**Crystals that contain tantalum: search for a crystal with the required volume per atom**

Calculations with PET-OMat-S in UPET were run one candidate at a time to find which of 11 crystals that contain tantalum gives a volume per atom of 16.8 Å³ within 0.2 Å³.

The mean atomic mass of each candidate was already known and is listed below.

\begin{tabular}{lrr}
\hline
candidate & structure & mean atomic mass (u) \\
\hline
TaV2 & cubic Laves & 94.3 \\
Ti3TaO8 & Cmmm & 37.7 \\
TaAgIr2 & Heusler & 168.3 \\
Ta2WMo2 & Fmmm & 147.5 \\
TaNbPtRu5 & Pmm2 & 121.8 \\
TaCu6W & P-6m2 & 93.3 \\
DyTaO4 & P2/c & 67.9 \\
TaWN2 & Cm & 98.2 \\
TaNb3As2P2 & Cm & 83.9 \\
TaCrN2 & R-3m & 65.2 \\
TaNb4C5 & P-6m2 & 61.3 \\
\hline
\end{tabular}

Among crystals that contain tantalum, earlier data showed mean atomic mass and volume per atom mostly rising together: a higher mean atomic mass usually meant a larger volume per atom. Candidates were picked accordingly. The initial candidate, TaNbPtRu5, yielded a volume per atom of 14.9 Å³. Since the value fell short of the target, Ta2WMo2 was chosen for its higher mean atomic mass of 147.5 u. The result was 16.8 Å³. The requirement was met, and no further crystals were examined.